The task is to find, among 13 crystals of space group I-4m2, a crystal whose elastic constant C33 is 86 GPa within 7 GPa. We use PBEsol in Quantum ESPRESSO and calculate one candidate after the other.

From earlier calculations we already know the mean nearest-neighbour distance of every candidate. Here they are:

| candidate | mean nearest-neighbour distance (Å) |
|---|---|
| Al3SbAs2 | 2.506 |
| Al3PN2 | 2.001 |
| AlB2AsP2 | 2.081 |
| Al2GaN3 | 1.904 |
| Al2GaBiAs2 | 2.522 |
| Sc2InN3 | 2.102 |
| Zn2HgTe2Se | 2.590 |
| Al2Ga2InP5 | 2.382 |
| AlGa2AsP2 | 2.381 |
| MgZn2O3 | 1.970 |
| Al5As3P2 | 2.411 |
| Al2BAs2P | 2.255 |
| GaB2PN2 | 1.772 |

For crystals of space group I-4m2, a larger mean nearest-neighbour distance mostly goes with a lower elastic constant C33, according to earlier results. This helps us decide which candidate to try.

1. Our first run is for Al5As3P2, which gives 115 GPa.
2. Since we are above the target, we move to a larger mean nearest-neighbour distance and try Al3SbAs2, with a mean nearest-neighbour distance of 2.506 Å. This gives 96 GPa.
3. Drawing a straight line through the last two points, we expect the target at a mean nearest-neighbour distance of about 2.556 Å. We pick Zn2HgTe2Se, whose mean nearest-neighbour distance of 2.590 Å is nearest, and get 68 GPa.
4. A straight line through the last two results puts the target at a mean nearest-neighbour distance of about 2.536 Å. Of the remaining candidates, Al2GaBiAs2 (2.522 Å) comes nearest, and it gives 91 GPa.

This is within the tolerance, so this crystal is the one we were looking for.